### InBi (P4/nmm): mean nearest-neighbour distance controlled by biaxial strain in the (100) plane

Calculations with PBEsol, carried out in SIESTA, are used to find the biaxial strain in the (100) plane that brings the mean nearest-neighbour distance of InBi (P4/nmm) to 3.1228 Å, within 0.0005 Å. Of all possible settings, only 0, +1.5, +3 and +4.5 % are covered by calculations.

The search begins at 0 %, with a result of 3.1269 Å. Too high a value at the very first setting, which lies at one end of the range, leaves settings on one side only. Of these, +1.5 % is tried next and gives 3.1227 Å. With that, the result lies within the tolerance, and the search stops after two runs. By interpolation, the setting for exactly 3.1228 Å is about +1.46 %.